Which of the crystals of three elements comes closest to the wanted minimum direct gap

This page tracks a search through 13 crystals of three elements for a minimum direct gap of 3.97 eV within 0.10 eV, with each candidate calculated separately in ABINIT at the PBEsol level. Below is the mean nearest-neighbour distance of every candidate as obtained in earlier calculations.

| candidate | mean nearest-neighbour distance (Å) |
|---|---|
| Ag2HgI4 (I-4) | 2.80 |
| Li3BiO4 (Pmn2_1) | 1.96 |
| TlSnF3 (cubic perovskite) | 2.51 |
| Al2BN3 (P3m1) | 1.72 |
| NaRhO2 (R-3m) | 2.14 |
| Cu2AgCl3 (I-4m2) | 2.34 |
| Na2SnO3 (Cmcm) | 2.07 |
| ZrSi5N8 (F-43m) | 1.86 |
| ZnCd2Se3 (I-4m2) | 2.54 |
| GaAl3As4 (P3m1) | 2.45 |
| ZrGeO4 (Cmmm) | 1.94 |
| TaAlC2 (P6_3mc) | 2.02 |
| Mg3ZnO4 (I4/mmm) | 2.10 |

Among crystals of three elements, a larger mean nearest-neighbour distance has mostly gone together with a smaller minimum direct gap in earlier results. We use this to choose the next candidate.

1. The first candidate is TlSnF3, and its minimum direct gap comes out as 1.52 eV.
2. Below target. A candidate with a smaller mean nearest-neighbour distance is taken: ZrSi5N8, mean nearest-neighbour distance = 1.86 Å, giving 3.45 eV.
3. Because the result is too low, we choose Al2BN3 next, whose mean nearest-neighbour distance of 1.72 Å is smaller. Its value is 3.91 eV.

This is the crystal we were looking for, so the search ends here, after three runs.